# Search over strain along [100] under uniaxial stress for a chosen band gap of LiGaO2 (P4/mmm)

Question: at which strain along [100] under uniaxial stress does the band gap of LiGaO2 (P4/mmm) reach 1.05 eV, within 0.01 eV? Answered with PBEsol calculations in Quantum ESPRESSO. Only the settings -3.6, -2.4, -1.2 and 0 % are open for runs.

The first run, at 0 %, gives 1.09 eV. With the first run at one end of the range and its value too high, there is only one direction left to search. -1.2 % comes next and yields 1.05 eV. This meets the target within the tolerance, and no further runs are needed.